Using VASP with PBEsol, we looked for the biaxial strain in the (001) plane at which LaTiO3 (Pnma) attains a density of 6.387 g/cm³, accepting results within 0.009 g/cm³. Runs are available at -1.5, -0.75, 0, +0.75 and +1.5 % and at no other settings.

The first run, at −0.75 %, gives 6.520 g/cm³. The value so far is too high. Since stretching a crystal usually lowers its density, the next run moved to +0.75 %, which gave 6.429 g/cm³. The linear estimate based on the last two runs is about +1.44 %. Running at +1.5 %, the nearest setting on offer, gives 6.384 g/cm³. This is close enough to 6.387 g/cm³ to satisfy the tolerance, and the search stops at this point.